Among 11 crystals of space group Imm2 that contain selenium, I look for one with a band gap of 0.80 eV, within 0.05 eV, calculating one candidate at a time with LDA in GPAW. These values use structures that I first relax with r2SCAN. Here is the known mean atomic mass of every candidate.

\begin{tabular}{lr}
\hline
candidate & mean atomic mass (u) \\
\hline
Cd3Te2Se & 112 \\
Mg2PbTe2Se & 98 \\
CdHg2Se2S & 117 \\
Hg3TeSeS & 140 \\
MgCd2SeS2 & 65 \\
Zn3Te2Se & 88 \\
Zn2HgSe2S & 87 \\
Mg3Te2Se & 68 \\
Hg3Te2Se & 156 \\
Cd3TeSeS & 96 \\
In4Cu4Se5S3 & 75 \\
\hline
\end{tabular}

The choice follows a trend from earlier results for crystals of space group Imm2 that contain selenium: a higher mean atomic mass mostly comes with a smaller band gap.

First comes Cd3Te2Se. Its band gap is 0.25 eV. The value is too low. Next is Zn3Te2Se, with a lower mean atomic mass of 88 u, and it gives 0.83 eV. That is within the tolerance, so this is the crystal the search was for.